Calculations with AM05, run in SIESTA, are used to find the biaxial strain in the (0001) plane at which Zn4SeS3 (P3m1) has a volume per atom of 20.942 Å³ to within 0.020 Å³. Only the following settings can be calculated: 0, +0.5, +1 and +1.5 %.

The first run, at 0 %, gives 20.541 Å³.

With the result too low and given that stretching a crystal usually gives it more volume, the search moves to +1 %: 20.812 Å³.

Drawing a straight line through the last two results gives about +1.48 %, so the next run is at +1.5 %, the nearest setting. It gives 20.948 Å³.

The result is close enough to the target, and no further runs are needed.